## Which of the crystals that contain calcium has the wanted bulk modulus

Which of 14 crystals that contain calcium has a bulk modulus of 48.99 GPa, within 5.00 GPa? To find out, I calculated the bulk modulus for one candidate at a time. I used MACE-MPA-0 in MACE.

The next table shows one value per candidate. It is the formation energy, taken from earlier calculations.

| candidate | structure | formation energy (eV/atom) |
|---|---|---|
| CaMgRh4O8 | F-43m | -1.44 |
| Ca4AlGa3Si4H4 | P3m1 | -0.42 |
| BaCaAl7Ga | P2 | -0.23 |
| CaPt6PbO8 | Pm-3 | -0.92 |
| Ca2CdC3N6 | C2/m | -0.67 |
| Ca2TaAlO6 | P4/mmm | -3.15 |
| BaCaAl4Si2Pb2 | P3m1 | -0.16 |
| CaZnCu4O6 | Pmm2 | -1.20 |
| CaS2 | Immm | -1.31 |
| Ca2PbO4 | Pbam | -2.30 |
| Ca6SnPbO2 | Fm-3m | -1.65 |
| Ca2ZnO3 | Immm | -2.50 |
| BaCaMg2O4 | P4/mmm | -2.52 |
| CaHfAs2 | R-3m | -1.14 |

The choice of candidate follows earlier results. For crystals that contain calcium, the bulk modulus mostly falls as the formation energy rises.

I started with Ca2CdC3N6. The calculation gives 75.42 GPa.

The last result is above the target. So I looked for a higher formation energy. BaCaAl4Si2Pb2 has a formation energy of -0.16 eV/atom and gives 42.75 GPa.

The last two results define a straight line. On this line, the target lies at a formation energy of about -0.26 eV/atom. The next candidate is BaCaAl7Ga, with -0.23 eV/atom. It gives 51.54 GPa.

The result lies within the tolerance. This crystal is the answer, found after three runs.